The question considered here is at which biaxial strain in the (010) plane the minimum direct gap of Si2N2O (Cmc2_1) reaches 4.2 eV, to within 0.1 eV. It is answered by calculations with PBEsol in VASP. It should be understood that results can be obtained solely at 0, +1.2, +2.4 and +3.6 %.

At 0 %, the starting point, the result is 4.9 eV. A value that is too high at the extreme setting used first confines the search to one side. Accordingly, the next run is made at +2.4 % and gives 4.5 eV. On a linear estimate from the preceding two runs, the target should be met near +4.2 %. The next run is at +3.6 %, the nearest setting available, and gives 4.3 eV. The deviation from the target is within the tolerance, and the search ends here.